Our question concerns SiS2 (Ibam): what share of S replaced by Te brings its formation energy to −0.418 eV/atom, give or take 0.040 eV/atom? To find out, we run r2SCAN+D3(BJ) calculations in the unnamed code. Keep in mind that runs are available only at 0, 25, 50, 75 and 100 %, so the answer has to be one of these values.

We begin with a run at 25 %, which gives −0.608 eV/atom. Because the result is too low and a single run says nothing about the direction, we add a run at 75 %. The result is −0.220 eV/atom.

A linear estimate from the last two runs puts the target at roughly 49 %. The nearest setting available is 50 %, which gives −0.407 eV/atom. This result is within the tolerance, which completes the search.